## Adjustment of biaxial strain in the (001) plane to set the maximum zone-centre phonon frequency without LO shift of YSc2N3 (C2/m)

The maximum zone-centre phonon frequency without LO shift of YSc2N3 (C2/m) was to be brought to 588.0 cm⁻¹, within 0.8 cm⁻¹, by choice of the biaxial strain in the (001) plane. The runs used PBE in the unnamed plane-wave code. No runs were possible between or beyond the listed settings, which were 0, +0.5, +1 and +1.5 %.

The first run, at +1.5 %, gave 582.9 cm⁻¹.

With the first run already at the end of the available settings and its result too low, only one side was left to search. The run at +1 % followed and gave 588.3 cm⁻¹.

This was close enough to 588.0 cm⁻¹, and the search was closed after two runs.

Interpolated between the runs, exactly 588.0 cm⁻¹ would have been reached at about +1.028 %.